The biaxial strain in the (001) plane required for a given density of In3SbAsP (Cm)

The question considered here is at which biaxial strain in the (001) plane the density of In3SbAsP (Cm) reaches 5.17 g/cm³, to within 0.01 g/cm³. It is answered by calculations with PBE in GPAW. It should be understood that results can be obtained solely at 0, +0.75, +1.5 and +2.25 %.

The search begins at 0 %, where the value obtained is 5.22 g/cm³. The value obtained so far is too high. Since stretching a crystal usually lowers its density, the next run is made at +1.5 %, which gives 5.13 g/cm³. A straight line through the last two runs reaches the target at about +0.83 %. The nearest available setting is +0.75 %, which gives 5.17 g/cm³. The deviation from the target is within the tolerance, and the search ends here.